### Search over pressure for a wanted mean nearest-neighbour distance of TiSi (Cmmm)

Using CP2K with LDA, the search determines the pressure at which the mean nearest-neighbour distance of TiSi (Cmmm) equals 2.579 Å, within a tolerance of 0.001 Å. The available settings are 0, 2.5, 5 and 7.5 GPa, and runs at any other setting are not possible.

The initial run is made at 0 GPa and returns 2.597 Å. The value obtained so far is too high. Because pressure usually brings the atoms closer together, the search moves to 5 GPa, which gives 2.579 Å. The result is within the tolerance, so the workflow accepts it and stops the search.